Selecting one of the crystals of four elements by its mean nearest-neighbour distance

We search 10 crystals of four elements for a mean nearest-neighbour distance of 2.301 Å, within 0.030 Å. Each candidate is calculated in turn with PBE in VASP 6.6.1. For each candidate, the mean atomic mass is known in advance. The values are:

| candidate | mean atomic mass (u) |
|---|---|
| TaWCN (Cm) | 97.7 |
| Zr2Hf3C2N3 (R3m) | 78.4 |
| CaMnFeP2 (I-4m2) | 42.6 |
| Ga2InBiO6 (R-3) | 55.9 |
| Zr2HfTaN4 (P4mm) | 74.7 |
| Ti2VWO8 (Pmmm) | 38.2 |
| K2SnPbI6 (P4/mmm) | 116.6 |
| Cd4Hg2Te5S (P3m1) | 126.7 |
| Zr6Hf2C3N5 (C2) | 63.1 |
| Be4CdSe4S (Imm2) | 49.6 |

In earlier results for crystals of four elements, mean atomic mass and mean nearest-neighbour distance mostly rise together. We pick candidates with this in mind.

Ti2VWO8 is calculated first. The mean nearest-neighbour distance is 1.969 Å. To bring the value up, a crystal with a higher mean atomic mass is chosen. This is Zr6Hf2C3N5 (63.1 u), which gives 2.288 Å. That is within the tolerance, so this crystal is the one sought. The search took two runs.